PET-MAD-S 1.6 calculations in UPET are used to find at which biaxial strain in the (001) plane the mean nearest-neighbour distance of Sc5InN6 (P4/mmm) equals 2.189 Å, within 0.002 Å. The accessible settings are limited to -3, -2, -1 and 0 %, and no intermediate values can be run.

At 0 %, the first run gives 2.229 Å. It is known that stretching a crystal usually moves its atoms apart. With the current value too high, the search moves to -2 %, and the run returns 2.210 Å. The last step went the right way but not far enough, so the next run is at -3 %, further on. It gives 2.188 Å. Here the result falls within the tolerance, which concludes the search.